## Which of the crystals that contain aluminium has the required longitudinal speed of sound

Using UPET 0.3.1 at the PET-OMAD-S level, we looked for a crystal among 11 crystals that contain aluminium whose longitudinal speed of sound is 6.556 km/s, within 0.200 km/s, one calculation at a time. The candidates with their known mean atomic mass:

```
candidate   structure  mean atomic mass (u)
AlGaIn3N5          Cm                  51.1
Al2GaBP2N2         Pm                  28.1
Al3As2N        Cmc2_1                  40.8
NaMg2AlTe4      I-42m                  76.1
InAlSb2         I-42d                  96.3
Al2InSbP2       I-4m2                  58.7
Al2Cu          I4/mmm                  39.2
AlIn2Sb3        I-4m2                 103.7
Al5Sb3As2        Imm2                  65.0
Zr3HfAlN3       P-6m2                  65.1
AlN          P4_2/mnm                  20.5
```

For crystals that contain aluminium, earlier results show that a higher mean atomic mass mostly goes with a lower longitudinal speed of sound. The choice of candidate follows this.

Starting with Al5Sb3As2, we obtain 4.905 km/s. That is too low, so next is a crystal with a lower mean atomic mass: Al3As2N, at 40.8 u. It gives 6.482 km/s. So this is the one, and the search is complete after two runs.